Search among 14 crystals that contain cobalt for a shear modulus of 154 GPa (tolerance 4 GPa). Each candidate run separately, r2SCAN in GPAW. Known values of volume per atom from previous calculations, per candidate:

```
candidate     structure  volume per atom (Å³)
GaCo          CsCl type                  11.6
ZrCoAs     half-Heusler                  16.3
Hf2CoPd         Heusler                  17.2
LiGa2Co         Heusler                  12.3
MnCo2Si         Heusler                  11.0
FeCo            WC type                  10.0
CoGe2          fluorite                  14.6
CoGe          CsCl type                  12.2
Al2Co      antifluorite                  14.8
CoGe              P2_13                  12.0
LiCoIrSi          F-43m                  11.2
AlGaCo     half-Heusler                  14.8
NbCoRu2          P4/mmm                  13.7
CoSi              P2_13                  10.6
```

Earlier results for crystals that contain cobalt show that a larger volume per atom mostly goes with a lower shear modulus. This guides the choice of candidates here.

1. Began with ZrCoAs, which gives 91 GPa.
2. To bring the result up, LiGa2Co is calculated next, with a smaller volume per atom of 12.3 Å³. It gives 59 GPa.
3. Against the heuristic: LiGa2Co is further from the target. Volume per atom is not all that counts. Continuing. To bring the result up, FeCo is calculated next, with a smaller volume per atom of 10.0 Å³. It gives 154 GPa.

That meets the target of 154 GPa, so this crystal is the one looked for. Stopped after three runs.